Search over share of Ge replaced by Ti for the target lattice parameter a of GeO2 (P3_221)

This search looks for the share of Ge replaced by Ti at which the lattice parameter a of GeO2 (P3_221) comes to 5.0987 Å, within 0.0300 Å, using PBE in ABINIT. Only the settings 0, 33.3, 66.7 and 100 % are available for runs.

The first run, at 66.7 %, gives 5.5956 Å. To find the direction after a result above the target, we run at 33.3 % and obtain 5.4621 Å. Continuing in the same direction, we run at 0 %, which returns 5.0824 Å. This value falls within the tolerance, and the search concludes.

For reference, the following table lists the runs described above in chronological order.

```
share replaced (%)   a (Å)
66.7                5.5956
33.3                5.4621
0                   5.0824
```